This section follows a search for the strain along [001] under uniaxial stress that gives MnCu7Sb4 (Amm2) a transverse strain of -0.4 %, within 0.1 %, the transverse strain being calculated with PET-OMat-S in UPET 0.3.1. Only the settings -2, -1, +1 and +2 % are open to calculation, which means that the value in question has to be located within this fixed set.

A first calculation at +2 % yields -0.7 %. It is known that a crystal that is stretched in one direction usually shrinks across it. With the current value too low, this fixes the side on which the search must continue, and the run with +1 % returned -0.4 %. This lies within the tolerance, and the search ends here.